Finding the strain along [001] under uniaxial stress that gives ZrPtS4 (P2/m) a chosen volume per atom

The aim here is a volume per atom of 19.79 Å³ for ZrPtS4 (P2/m), to within 0.02 Å³, by adjusting the strain along [001] under uniaxial stress. Each trial is a calculation with PBE+D3(BJ) in VASP. The calculations can only be carried out at a fixed set of settings, namely 0, +1, +2 and +3 %.

The search opens at 0 %, with a result of 19.68 Å³. It is known that stretching a crystal usually gives it more volume. Because the result obtained so far is too low, the next run uses +2 %, and it yields 19.90 Å³. If the result changed in a straight line, the target would lie at about +1.0 %. The run at +1 %, the nearest available setting, gives 19.79 Å³. The value now falls within the accepted range around the target, so the search is complete after three runs.

For reference, all the runs mentioned so far are collected here in the order they were made.

| strain (%) | volume per atom (Å³) |
|---|---|
| 0 | 19.68 |
| 2 | 19.90 |
| 1 | 19.79 |